### Tuning the density of VGaS4 (Cmmm) by pressure

The aim was to find the pressure at which VGaS4 (Cmmm) has a density of 3.826 g/cm³, to within 0.020 g/cm³, using PBEsol calculations in GPAW. Calculations are available only at 0, 2.5, 5, 7.5 and 10 GPa, so the answer is limited to these settings.

A first calculation at 0 GPa yields 3.730 g/cm³. It is known that pressure raises the density. As the value so far is too low, the search turned to 5 GPa, where the result was 3.925 g/cm³. The last two runs, joined by a straight line, suggest roughly 2.5 GPa, and the nearest setting we could use, 2.5 GPa, yields 3.834 g/cm³. The target, 3.826 g/cm³, is thus reached within the tolerance after three runs, and the search ends.

For reference, the runs just described are summarised below in the order in which they were performed.

| pressure (GPa) | density (g/cm³) |
|---|---|
| 0 | 3.730 |
| 5 | 3.925 |
| 2.5 | 3.834 |